To find out which pressure brought the lattice parameter a of LuGaSn (Imma) to 5.3169 Å (within 0.0020 Å), I did a series of calculations in MACE with MACE-MPA-0. I was limited to runs at 0, 1.5, 3 and 4.5 GPa, so no intermediate settings were tried.

My first run was at 0 GPa. It gave 5.2873 Å.

The result from the first run, made at an end setting, was too low. Because no setting existed past that end, the search could only continue in one direction, and 3 GPa gave 5.3183 Å.

That was within the tolerance of the target, so the search stopped there.